In this example we want to find the biaxial strain in the (100) plane at which the band gap of Cs2PNO6 (Pm) comes to 3.024 eV, within 0.005 eV. We answer this with calculations using WC in SIESTA 5.4.2. Before these calculations, the crystal structures had already been relaxed with a different method, PBEsol. Only -2, -1, 0, +1 and +2 % are available as settings for the runs, and any answer must be chosen from among them.

The first run is made at +1 % and gives a value of 2.958 eV. The value is below the target. Since one run does not show the direction, we try 0 % next and get 2.981 eV. A straight line through the last two runs reaches the target at about -1.9 %. The nearest setting available is -2 %, and it gives 3.027 eV. The result lies within the tolerance, which means the search is finished. Reaching 3.024 eV took three runs.